At what pressure is the volume per atom of Zr2TiO6 (Immm) equal to 10.338 Å³, within 0.020 Å³? Rigid-ion Morse calculations in LAMMPS give the answer. Runs are possible only at the following settings: 0, 2.5, 5, 7.5 and 10 GPa.

The first run, at 2.5 GPa, gives 10.606 Å³.

The current value is too high. It is known that pressure lowers the volume per atom. This points to 7.5 GPa, and the run there gives 10.431 Å³.

A linear estimate from the last two runs puts the target near 10.2 GPa. The closest setting, 10 GPa, gives 10.348 Å³.

This meets the target of 10.338 Å³ within the tolerance, and the search ends after three runs.

For reference, the runs above are listed here in the order they were done.

| pressure (GPa) | volume per atom (Å³) |
|---|---|
| 2.5 | 10.606 |
| 7.5 | 10.431 |
| 10 | 10.348 |